**Matching a target volume per atom within a set of crystals of three elements**

Our target is a volume per atom of 19.6 Å³, within 0.7 Å³, among 15 crystals of three elements. Candidates are calculated one at a time with PBEsol in VASP 6.6.1. For guidance we list the known mean atomic mass of each candidate:

| candidate | structure | mean atomic mass (u) |
|---|---|---|
| MoTeO6 | P4/mbm | 39.94 |
| LiCuCl2 | Pmn2_1 | 35.35 |
| MnCoSi | Pnma | 47.32 |
| Cs2PbO3 | Cmcm | 86.84 |
| La3ScC | Pm-3m | 94.74 |
| Ag2AuSn | P4/mmm | 132.85 |
| ReMoO6 | P4/nmm | 47.27 |
| Hg7Se6S | Imm2 | 136.43 |
| V3WO8 | Cmmm | 38.72 |
| Si3Sn3N8 | Cc | 39.46 |
| CdCuO2 | P4/nmm | 51.99 |
| CrHSe2 | Cmcm | 52.74 |
| Mg2AlIn | P2/m | 47.60 |
| Sc3TlB | Pm-3m | 70.01 |
| Au3SiSn3 | Cm | 139.30 |

Earlier results for crystals of three elements show that those with a higher mean atomic mass mostly have a larger volume per atom, and we use this to guide the choice among them.

First in line is Cs2PbO3. Its volume per atom is 22.1 Å³. The value lies above the target, so we move to Sc3TlB, whose lower mean atomic mass of 70.01 u should help. It gives 19.9 Å³. The result falls within the tolerance, so this is the crystal the search was after.